## Selection of crystals that contain antimony by density

Among 12 crystals that contain antimony, one is sought whose density equals 5.18 g/cm³, to within 0.20 g/cm³. Candidates are calculated one after another with PBEsol, using VASP.

Each candidate's mean atomic mass has been determined previously and is shown below.

| candidate | structure | mean atomic mass (u) |
|---|---|---|
| Al2InSb2As | I-4m2 | 81.20 |
| InAu3Sb | P2/m | 165.50 |
| AgSbO3 | R-3 | 55.53 |
| YbZn2Sb2 | P-3m1 | 109.47 |
| LuY3Ni4Sb4 | P-43m | 96.96 |
| AlAg6Sb | Pmm2 | 99.50 |
| AlIn2Sb2N | P3m1 | 85.69 |
| AlGa2Sb2As | Imm2 | 80.81 |
| AlIn2SbAs2 | Imm2 | 88.04 |
| NiSb3 | Im-3 | 105.99 |
| Ca4SbPO | Cmcm | 47.01 |
| CoAuSb4 | P2/m | 123.82 |

The choice of candidates rests on earlier findings for crystals that contain antimony, according to which their mean atomic masses and densities mostly increase together. The initial candidate, CoAuSb4, gives a value of 9.12 g/cm³. The value lies above the target. The next candidate is therefore AlGa2Sb2As, with a lower mean atomic mass of 80.81 u, and its calculation yields 5.03 g/cm³. The value lies within the tolerance of the target, and the crystal sought has been identified after two runs.